How the pressure is chosen to give AlBSbP (P3m1) a wanted change in volume per atom

The task is to find the pressure at which AlBSbP (P3m1) has a change in volume per atom of −5.715 %, within 0.300 %. For this, calculations are made with PBEsol in VASP 6.6.1. It should be kept in mind that runs are possible at 3, 6, 9 and 12 GPa and at no other settings.

To begin with, a calculation is made at 3 GPa. It gives −3.045 %. The first run was made at an end of the range, and the value obtained was too high. Only the settings on one side therefore remain, so 9 GPa is tried next. It gives −7.978 %. A linear estimate from the last two runs puts the target at about 6.2 GPa. Since the nearest setting that can be used is 6 GPa, the next run is made there. It gives −5.671 %. The target is therefore met within the tolerance, and the search ends here after three runs.

All runs described above are listed in the table below, in the order in which they were made.

```
pressure (GPa)  change in volume (%)
3                             −3.045
9                             −7.978
6                             −5.671
```